### Finding the share of Ba replaced by Sr that gives BaNiO2 (Cmcm) the volume per atom I want

The question is at which share of Ba replaced by Sr the volume per atom of BaNiO2 (Cmcm) reaches 15.491 Å³, within 0.100 Å³, and SevenNet-l3i5 calculations in SevenNet 0.13.0 are used to find it. Keep in mind that the available settings are limited to 0, 25, 50, 75 and 100 %.

A first calculation at 75 % comes out at 14.576 Å³. The result lies below the target, and a second run at 50 % is needed to see which way the value moves. It comes out at 15.126 Å³. Following a linear estimate based on the last two runs, the target lies near 33 %. The nearest available choice, 25 %, gives 15.552 Å³. The result is within the tolerance, which ends the search after three runs.